The question was which of 11 crystals that contain sulfur has a bulk modulus of 62.16 GPa, within 2.00 GPa. The bulk modulus was calculated with MACE-MPA-0+D3(BJ) in MACE 0.3.16, for one candidate at a time.

Listed below is the volume per atom of each candidate, taken from earlier calculations.

| candidate | structure | volume per atom (Å³) |
|---|---|---|
| Sn3Se4S2 | Cm | 24.531 |
| GaCuS2 | R-3m | 18.833 |
| Sb2Te2S | R3m | 28.387 |
| WMo3S8 | Pmm2 | 17.863 |
| Ba2SeSO6 | Pm | 17.234 |
| Ga4Se3S | P3m1 | 24.203 |
| Mo2TeS3 | Imm2 | 19.466 |
| Zr3Se4S2 | C2/m | 23.703 |
| WMo3TeS7 | P3m1 | 18.441 |
| In8Se7S | Cm | 29.799 |
| SiGeS4 | I4_1/a | 21.255 |

For crystals that contain sulfur, a larger volume per atom has been found in earlier results to go mostly with a lower bulk modulus. The choice was guided by this.

The search was started with Zr3Se4S2, which gave 36.56 GPa. To bring the result up, WMo3TeS7 was taken next, as its volume per atom of 18.441 Å³ is smaller. It gave 64.36 GPa. A straight line through the last two results puts the target at a volume per atom of about 18.857 Å³. Of the candidates left, GaCuS2 comes nearest (18.833 Å³), and it gave 81.25 GPa. Against the rule of thumb, GaCuS2 took the result further from the target. Evidently the volume per atom is not the only thing that matters, and the search went on. To bring the result down, SiGeS4 was taken next, as its volume per atom of 21.255 Å³ is larger. It gave 22.83 GPa. The last two results, joined by a straight line, reach the target at a volume per atom of about 19.624 Å³. The candidate nearest to this, Mo2TeS3 (19.466 Å³), gave 63.51 GPa. The target of 62.16 GPa is met within the tolerance, so this crystal is the one that was sought.